Question: which pressure brings the lattice parameter a of GaBP2 (P-4m2) to 3.3534 Å, within 0.0080 Å? We use SCAN calculations in VASP to find out. The available settings are 0, 5, 10, 15 and 20 GPa. No other values can be used.

We start at 0 GPa. The result is 3.4794 Å. So far the result is too high. We use a known fact here: pressure usually shortens the lattice parameters. This points to 10 GPa, which gives 3.3910 Å. A linear estimate from the last two runs gives about 14.3 GPa. The nearest setting available is 15 GPa. There we get 3.3528 Å. This is within the tolerance, so the search ends.